Finding the share of Cl replaced by Br at which MgCl2 (single layer) reaches a target mean nearest-neighbour distance

This part of the report searches for the share of Cl replaced by Br that gives MgCl2 (single layer) a mean nearest-neighbour distance of 2.6951 Å, within 0.0090 Å, based on calculations with PW91 in GPAW 26.7.0. Only the settings 0, 16.7, 66.7, 83.3 and 100 % were available for the runs.

At 66.7 %, the first calculation gives 2.6014 Å. Since the value is too low and a single run cannot tell which direction to move in, a second run at 0 % was needed, and it gives 2.5216 Å.

The last step went in the wrong direction, so the next run was made on the other side at 83.3 %, which gives 2.6261 Å. The last step went in the right direction but not far enough, so the next run was made further on at 100 %, which gives 2.6977 Å. As this falls within the allowed deviation from 2.6951 Å, the search stopped here, having taken four runs in total.